Goal: find the pressure at which the band gap of P4S5 (P2_1/m) reaches 1.908 eV, within 0.020 eV. Calculations with rev-vdW-DF2 in VASP 6.6.1 are used to answer this. Available settings for the runs: 0, 1, 2 and 3 GPa, and no others.

First run at 0 GPa: 2.065 eV.
With the starting run at the edge of the range and its value too high, all remaining candidates lie on one side. Result for 2 GPa: 1.868 eV.
Results at 0 GPa and 2 GPa fall on either side of the target, so the search moves to 1 GPa, between them, and gets 1.960 eV.
Closing this search with no hit. Best result is 1.868 eV from 2 GPa. The target, 1.908 eV, falls between the results for the adjacent settings 1 GPa and 2 GPa, and a straight line between them would reach it near 1.6 GPa.